Selecting among crystals of three elements a crystal with a chosen bulk modulus

We wish to identify which of 14 crystals of three elements comes within 9.00 GPa of a bulk modulus of 279.15 GPa. Each candidate is calculated separately in UPET 0.3.1 with PET-OMAD-S. We start from earlier calculations, which provide the mean nearest-neighbour distance of each candidate. The following table summarizes them.

| candidate | mean nearest-neighbour distance (Å) |
|---|---|
| CsK3F4 (Pm-3m) | 2.7672 |
| ZrMoC2 (P-6m2) | 2.2041 |
| YVB4 (Pmmm) | 1.9695 |
| Al3Ru4Si (Im-3m) | 2.5552 |
| Hg2SeS (P3m1) | 2.5702 |
| MoSiO4 (Cmmm) | 1.8170 |
| Sc3ZrRu4 (Im-3m) | 2.7514 |
| HfTi4N5 (R-3m) | 2.1231 |
| Ga6PN5 (P3m1) | 1.9757 |
| Zr2HfN3 (P-6m2) | 2.2567 |
| Cd8TeSe7 (C2/m) | 2.7946 |
| Nb4CN3 (P4/mmm) | 2.1821 |
| Zn4Te3Se (R3m) | 2.5565 |
| AuPd2Te6 (P-31m) | 2.7288 |

Within crystals of three elements, earlier results show that the bulk modulus is mostly lower when the mean nearest-neighbour distance is larger. This observation guides the choice that follows. To begin with, we calculate Al3Ru4Si and find a bulk modulus of 218.63 GPa. Since the value is too low, the next candidate should have a smaller mean nearest-neighbour distance. We take Zr2HfN3 (2.2567 Å) and find 232.02 GPa. The result falls short of the target. Following the rule of thumb, we move to a smaller mean nearest-neighbour distance and calculate HfTi4N5, whose mean nearest-neighbour distance is 2.1231 Å. The result is 263.23 GPa. A linear estimate from the last two results suggests a mean nearest-neighbour distance of roughly 2.0550 Å. Among those left, Ga6PN5 is the nearest, at 1.9757 Å. Its result is 152.23 GPa. The result for Ga6PN5 has moved away from the target, contrary to the rule of thumb. This shows that the mean nearest-neighbour distance is not the only factor that matters. We are below the target, so we look for a smaller mean nearest-neighbour distance. The choice falls on MoSiO4, with 1.8170 Å, which gives 276.10 GPa. This crystal meets the target within the tolerance, which concludes the search.